At which share of P replaced by As does the density of AlInP2 (P-4m2) reach 3.88 g/cm³, within 0.05 g/cm³? Calculations with PBE in the unnamed plane-wave code should answer this. Keep in mind that runs are restricted to 0, 25, 50, 75 and 100 %.

Run one is at 100 % and yields 4.60 g/cm³.

Too high on the first run, at the edge of the range. Only one direction is left to search. With 50 %, the result is 4.14 g/cm³.

Drawing a straight line through the last two results gives roughly 22 %. The nearest setting we can use is 25 %, and it gives 3.89 g/cm³.

Close enough to the target of 3.88 g/cm³. The search ends after three runs.